Suppose we need the band gap of Al2O3 (C2/m) to be 4.45 eV, to within 0.01 eV. At which strain along [001] under uniaxial stress does that happen? Calculations with PBE in SIESTA can tell us. You cannot pick any value you like here. Runs are possible at -2, -1, 0, +1 and +2 %, and at no other settings.

Our first try is at 0 %, and it gives 4.36 eV.

Since the result is too low and a single run cannot show the direction, we try +1 % next, which gives 4.31 eV.

A straight line through the last two runs reaches the target at about -1.8 %. The nearest available setting is -2 %, which gives 4.47 eV.

Between -2 % and 0 % the result crosses the target. A run at -1 %, inside that range, gives 4.42 eV.

Here no available setting hits the target. Between -2 % and -1 %, two neighbours, the results fall on either side of 4.45 eV, and both miss the tolerance. The nearest result comes from -2 %: 4.47 eV. A straight-line estimate puts the target at about -1.6 %.